PBE calculations in the unnamed code locate the thickness of a film with (11-20) faces that gives BeCdTeSe (P3m1) a mean nearest-neighbour distance of 2.3566 Å, within 0.0010 Å. We can run calculations only at 6.2, 8.3, 10.4 and 12.5 Å.

We start at 6.2 Å and obtain 2.3486 Å. The first run takes the outermost setting and undershoots the target. With settings available on one side only, 8.3 Å comes next and produces 2.3566 Å. This is close enough to 2.3566 Å to meet the tolerance, so no further runs follow.